Finding the crystal among crystals of space group Imm2 with the wanted band gap

The task is to pick out, from 16 crystals of space group Imm2, one with a band gap of 2.2 eV within 0.2 eV. The candidates are calculated singly with HSE06 in the unnamed plane-wave code. The crystal structures were relaxed beforehand with PBEsol.

The mean atomic mass is already known for every candidate and is listed below.

```
candidate,mean atomic mass (u)
MnCoSn2,88
Nb2CS,57
GaIn2P3,65
SiGeSnCO8,30
TiTaWC3,75
Hf2GeSnO8,56
Sc2GeTe2Se2,82
Zn2GeO3,42
GaIn2N3,57
Zn2CdO3,49
KLaCrO3,46
TiTaNbC3,60
ScGa2N3,38
YTaO4,56
HfSiGeSnO8,44
In2BP3,56
```

For crystals of space group Imm2, past results suggest that a smaller band gap usually comes with a higher mean atomic mass. We pick candidates with that in mind.

Starting with ScGa2N3, we get a band gap of 3.7 eV. That is too high, so we moved to a crystal with a higher mean atomic mass: Zn2CdO3, at 49 u. It gives 1.7 eV. A linear estimate from the last two results points to a mean atomic mass near 46 u. The nearest remaining candidate is KLaCrO3 (46 u), which gives 2.3 eV. With that, we have found the crystal we wanted, and no further candidates need checking.